**Finding a crystal with a chosen band gap among crystals that contain fluorine**

Consider 16 crystals that contain fluorine. Using MS2 in VASP 6.6.1, we calculate the band gap candidate by candidate until one reaches 6.454 eV within 0.200 eV. For each candidate, the volume per atom has been calculated before, and we gather these values in the table below.

| candidate | structure | volume per atom (Å³) |
|---|---|---|
| AgF | rock salt | 14.81 |
| K2NiF6 | Fm-3m | 14.63 |
| PbF2 | fluorite | 16.66 |
| RbNaBeF4 | P6_3 | 16.34 |
| ScF3 | ReO3 type | 16.64 |
| CuBiF4 | R-3m | 13.91 |
| Na2NiF6 | Fm-3m | 11.72 |
| ZnF2 | rutile | 11.66 |
| KNaNiF6 | F-43m | 13.39 |
| CsRbNa2Be2F8 | P3 | 17.12 |
| KF | rock salt | 19.08 |
| RbF | rock salt | 22.66 |
| SnF2 | fluorite | 16.09 |
| CdF2 | fluorite | 13.18 |
| SnPbF4 | P4/mmm | 16.37 |
| SrF2 | fluorite | 16.31 |

To guide the choice, we use what earlier results for crystals that contain fluorine show, namely that a larger volume per atom usually comes with a larger band gap.

The search opens with CuBiF4, whose band gap is 0.837 eV. That falls short, so we pick a candidate with a larger volume per atom, namely KF (19.08 Å³), which yields 6.554 eV. This crystal is therefore the one we were looking for.